### Screening crystals of space group P6_3/mmc for a target degree of spin polarisation near the Fermi level

Target: a degree of spin polarisation near the Fermi level of 76 %, within 3 %, among 10 crystals of space group P6_3/mmc. Each candidate is calculated separately with PBE in SIESTA.

Here is the known mean atomic mass for every candidate:

```
candidate  mean atomic mass (u)
CsCuCl3                      61
InCoNi                       77
MnNiGe                       62
Co3Mo                        68
FeSi                         42
NiAuO2                       72
NiAgO2                       50
Ti2Ag                        68
NaNiO2                       28
Co3Ir                        92
```

Among crystals of space group P6_3/mmc, a higher mean atomic mass has mostly gone with a lower degree of spin polarisation near the Fermi level in earlier results, so the search uses that as a guide.

CsCuCl3 goes first and comes out at 96 %.

The result is above the target, so the next candidate should have a higher mean atomic mass. NiAuO2 has 72 u and comes out at 76 %.

This result fits, so this crystal is the answer and the search ends.